Task: find the volume per atom at which GaSb (zinc blende) has a band gap of 2.88 eV (tolerance 0.03 eV). Method: r2SCAN50, in VASP. Only the settings 27.48, 28.052, 29.197, 29.771 and 30.342 Å³ are available for calculation.

Run 1 (27.48 Å³): 3.52 eV.

Since the first run already sat at an end of the range and came out too high, every remaining candidate lies on one side of it. Next: 29.197 Å³. Result: 3.26 eV.

Continuing in the same direction, to 29.771 Å³: 3.08 eV.

The linear estimate is about 30.41 Å³, and the nearest setting available is 30.342 Å³. It gives 2.89 eV.

This is within the tolerance, and the search ends.